Films that contain oxygen with a desired ionisation energy

PBE calculations in VASP, one candidate at a time, are used to find which of 14 films that contain oxygen reaches an ionisation energy of 7.26 eV within 0.10 eV. The band gap of each candidate is known from earlier calculations, as listed below.

```
candidate        crystal structure    film  band gap (eV)
Sr2HfO4(010)                  Pbam   5.2 Å           2.45
Zn3SO2(110)                 Cmc2_1  15.5 Å           1.55
LaTiTaO6(11-20)               P312  10.5 Å           2.85
CaO(110)                 rock salt   8.6 Å           1.98
LuTaO4(001)                   P2/c   7.9 Å           3.19
ZrHfO4(110)                 I4_1/a   3.6 Å           3.71
ScInO3(100)                   C2/m  17.5 Å           1.99
InCuO2(11-20)                 R-3m   5.0 Å           0.33
Al4GeO8(001)                  C2/m  22.9 Å           1.95
KGdSeO(11-20)                  R3m   3.8 Å           2.12
ZrHf2TiO8(010)                Cmm2   6.8 Å           3.42
Cs2O(11-20)                   R-3m   6.4 Å           0.63
LaVO4(100)                I4_1/amd  11.3 Å           2.85
MgSiO3(100)                   C2/m  15.6 Å           3.14
```

Guided by earlier results, in which films that contain oxygen with a larger band gap mostly show a higher ionisation energy, the search proceeds accordingly.

For KGdSeO(11-20), the first candidate, the ionisation energy is 4.69 eV. Since the value lies below the target, we turn to ZrHf2TiO8(010), whose band gap is larger at 3.42 eV. It gives 7.31 eV. With this result, the crystal matching 7.26 eV is found.